So for GeBiSbSe4 (I-4m2), we're looking for the pressure where the lattice parameter a comes out at 5.64 Å, within 0.01 Å. The runs are PET-OMat-S, done in UPET 0.3.1. We can't pick any setting we like. We can run at 0, 1.5, 3, 4.5 and 6 GPa, and only there.

The first run is at 4.5 GPa, and it gives 5.68 Å.

Our value is too high. Because pressure usually shortens the lattice parameters, the next step is 6 GPa. It gives 5.64 Å.

That is within the tolerance. We stop here.